# Finding the share of Ta replaced by Nb at which Ta2O5 (Pbam) reaches a target band gap

At what share of Ta replaced by Nb is the band gap of Ta2O5 (Pbam) equal to 2.37 eV, within 0.03 eV? We answer with BLYP runs in SIESTA 5.4.2. Runs are possible only at 0, 25, 50, 75 and 100 %.

At 25 %, the first run gives 2.62 eV. Too high. A single run does not tell the direction, so we try 0 % as well and get 2.81 eV. The last two runs, joined by a straight line, meet the target at about 58 %. At 50 %, the nearest setting, the result is 2.50 eV. Drawing a straight line through the last two points puts the target near 71 %. We run the nearest setting, 75 %, and get 2.37 eV. Close enough to 2.37 eV, within the tolerance. Done.